We want the pressure at which ZnS (wurtzite) has a volume per atom of 18.2 Å³, within 0.1 Å³. To find it, runs are made with PBEsol in Quantum ESPRESSO 7.5. The choice of settings is limited to 0, 2.5, 5 and 7.5 GPa, and no further values can be calculated.

We begin at 0 GPa, which gives 19.2 Å³. The value so far is too high. Since pressure lowers the volume per atom, the next setting to try is 2.5 GPa, which gives 18.6 Å³. From the last two runs, a linear estimate places the target near 4.2 GPa. The run at 5 GPa, the nearest available, yields 18.2 Å³. The result falls within the tolerance, so no further runs are needed. In all, three runs were made.